We search 15 crystals that contain palladium for a transverse speed of sound of 1.566 km/s, within 0.050 km/s. Each candidate needs its own calculation. These use PET-OMat-S in UPET. Previous calculations provide the volume per atom for all candidates. They are listed in the following table.

```
candidate	structure	volume per atom (Å³)
CoNi2Pd	Pmm2	12.103
SrZnPdGe2	I-4m2	20.347
Fe2Pd	Fmmm	13.219
FeNi4Pd2Pt	P4mm	12.760
Fe2CoPd	P4/mmm	12.677
CoNi2Pd2	R3m	12.822
InAuPd2	P4/mmm	17.108
NiPd2IrSi2	P3m1	14.364
Mg7Pd3	Im-3m	20.317
Ni3Pd3C2	C2	11.624
CoNiPd2	P3m1	13.289
Co2NiPd	Pmm2	12.098
PdTe2	Pa-3	24.937
NiPd5	P-3m1	14.653
Fe2CoPd	P-6m2	12.605
```

For crystals that contain palladium, earlier results link two properties. A larger volume per atom mostly comes with a lower transverse speed of sound. We pick candidates with this in mind.

We start with CoNi2Pd2. The result is 2.750 km/s. Too high. We move to a larger volume per atom and choose PdTe2 (24.937 Å³). The result is 1.532 km/s. The value agrees with 1.566 km/s within the tolerance. So this crystal is the one we wanted.